### Finding the strain along [010] under uniaxial stress at which HfO2 (Pca2_1) reaches a chosen mean nearest-neighbour distance

At what strain along [010] under uniaxial stress does the mean nearest-neighbour distance of HfO2 (Pca2_1) come to 2.0405 Å, within 0.0007 Å? Calculations with PBEsol in ABINIT 10.8.3 will settle this. The calculations are limited to a fixed set of settings, namely -2.4, -1.6, -0.8 and 0 %, and no values in between are available.

We begin at -2.4 % and obtain 2.0366 Å. The value so far is too low. Since stretching a crystal usually moves its atoms apart, the next setting should lie on the side this indicates, and so we take -0.8 %, which gives 2.0452 Å.

If we draw a straight line through the last two points, it meets the target near -1.67 %. We take -1.6 %, the closest setting we have, and obtain 2.0408 Å. With 2.0408 Å at -1.6 %, the target is met. In total we needed three runs.